Among 9 crystals that contain nickel, which one reaches a Debye temperature of 366.4 K, within 5.0 K? Calculations with PET-OMat-S in UPET go through them one at a time. Each candidate's volume per atom is available from earlier work, summarised here:

| candidate | structure | volume per atom (Å³) |
|---|---|---|
| Co2NiPt | Pmmm | 12.211 |
| CoNi2W2Si4 | P3m1 | 14.168 |
| Zr4NiPd3Sn4 | P-43m | 21.157 |
| NiHS2 | Cmcm | 14.332 |
| NiAgAsI | R3m | 22.351 |
| AlIn3Ni2 | Cmmm | 18.927 |
| Zr2ZnInNi | Cmmm | 18.428 |
| FeCo3Ni2 | P3m1 | 10.854 |
| NiPt2Ru | P4/mmm | 14.292 |

For crystals that contain nickel, earlier data suggest the volume per atom and the Debye temperature mostly move in opposite directions: a larger volume per atom usually means a lower Debye temperature. This steers the search.

The first candidate is FeCo3Ni2, with a Debye temperature of 455.6 K. Above target. Next is NiHS2, chosen for its larger volume per atom (14.332 Å³), and it gives 366.7 K. This crystal meets the target, so the search is done.